Which pressure gives In2SbP (R3m) a lattice parameter c of 20.77 Å, to within 0.04 Å? This is determined by calculations with PBEsol in GPAW. The available settings are 0, 2, 4 and 8 GPa, and runs at any other setting are not possible.

Starting at 0 GPa gives 21.51 Å. Because pressure usually shortens the lattice parameters, a value that is too high calls for a move toward 2 GPa. That run gives 21.28 Å. The last two results, joined by a straight line, reach the target at about 6.4 GPa. At 8 GPa, the nearest available setting, the result is 20.77 Å. This matches the target within tolerance. Three runs in total.